# Finding the pressure that gives Ta2NbCo9 (P4/mmm) a chosen mean nearest-neighbour distance

For Ta2NbCo9 (P4/mmm), we search for the pressure that gives a mean nearest-neighbour distance of 2.5183 Å within 0.0020 Å. The calculations use PBE in CP2K. The available settings are 0, 5, 10 and 15 GPa, and no others.

A first calculation at 0 GPa gives 2.5610 Å. So far the result is too high, and pressure usually brings the atoms closer together. The search therefore continues with 5 GPa and obtains 2.5453 Å.

A straight line through the last two runs reaches the target at about 13.6 GPa. The nearest available setting is 15 GPa, and it gives 2.5174 Å. This is close enough to the target of 2.5183 Å, which ends the search after three runs.